Which of 16 crystals that contain scandium reaches a volume per atom of 21.28 Å³, within 0.80 Å³? To answer this, the volume per atom is calculated with r2SCAN+D3(BJ) in the unnamed code, one candidate after another. Already known for each candidate is the mean atomic mass, which the following table lists.

| candidate | structure | mean atomic mass (u) |
|---|---|---|
| ScGa3O6 | R32 | 35.01 |
| ScSiSe3 | P-31m | 61.99 |
| Sc3B5N8 | P3m1 | 18.81 |
| ScInCdO4 | R3m | 48.03 |
| ScAlN2 | C2/m | 24.99 |
| ScInO3 | R-3c | 41.55 |
| ScZnGaO4 | Imma | 34.87 |
| LiScO2 | R-3m | 20.97 |
| ScN | rock salt | 29.48 |
| ScBiTe2S | R3m | 108.24 |
| ScBr2Cl | Pm | 60.05 |
| Y2ScAlO6 | P-6m2 | 34.57 |
| ScInS3 | P3m1 | 51.19 |
| Sc4TeSeC2 | R3m | 51.30 |
| ScInN2 | R-3m | 46.95 |
| ScGaAu2O4 | P-3m1 | 71.58 |

Previous results for crystals that contain scandium suggest a common trend: where the mean atomic mass is higher, the volume per atom is mostly larger as well, and the search draws on this.

1. The first candidate is ScGa3O6, and its volume per atom is calculated to be 10.08 Å³.
2. Because the value is below the target, ScGaAu2O4 is tried next, since its mean atomic mass of 71.58 u is higher. It returns 12.75 Å³.
3. With the value too low, the next choice is ScBiTe2S, which has a higher mean atomic mass of 108.24 u and gives 29.13 Å³.

After three runs, the search ends without a match. Taken together with the rule that guided the selection, the results so far place the wanted crystal at a mean atomic mass between 71.58 u and 108.24 u, yet none of the candidates still untried falls within that interval. The closest result obtained was that of ScBiTe2S, at 29.13 Å³.